A maximum zone-centre phonon frequency without LO shift of 426.80 cm⁻¹ is wanted, within 10.00 cm⁻¹. The candidates are 13 crystals that contain phosphorus. Each is calculated in turn, with r2SCAN in VASP.

Earlier work provides volume per atom for each candidate, as listed in the following table.

| candidate | structure | volume per atom (Å³) |
|---|---|---|
| Ga4SbAsP2 | R3m | 22.9 |
| GaIn2SbP2 | Imm2 | 26.6 |
| CaMg2AsP | P3m1 | 22.4 |
| Ga3AsPN | Imm2 | 17.7 |
| Al2GaSbP2 | P3m1 | 23.2 |
| Al2InSbP2 | Imm2 | 24.7 |
| AlIn4P5 | I-4m2 | 24.6 |
| AlGaIn2AsP3 | Cm | 23.5 |
| In3CuP2Te2 | P-4m2 | 27.9 |
| BaCd2P2 | P-3m1 | 25.8 |
| AlPO4 | I-4 | 15.4 |
| InSiP | R3m | 23.7 |
| Ca2MgPN | P4/mmm | 18.7 |

Earlier results for crystals that contain phosphorus show that those with a larger volume per atom mostly have a lower maximum zone-centre phonon frequency without LO shift. This is used to guide the choice.

First, Al2GaSbP2 is calculated. The result is 444.01 cm⁻¹. This is too high. So a crystal with a larger volume per atom is taken next: AlGaIn2AsP3, with 23.5 Å³. It gives 424.89 cm⁻¹. With this crystal, the search is complete after two runs.